For BiSbTe2Se (single layer), we look for the share of Bi replaced by Sc that brings the lattice parameter b to 7.50 Å, within 0.01 Å. Each run uses MACE-MPA-0 in MACE. We can only run calculations at 0, 25, 50, 75 and 100 %, so those are the settings we have to work with.

We start at 25 % and get 7.43 Å. That is too low, and one run doesn't tell us which way to go, so we try 75 % next, which gives 7.29 Å.

The last step takes us further off, so we switch sides and run 0 %. It gives 7.50 Å. This one lands close enough to 7.50 Å, inside the tolerance, and the search ends.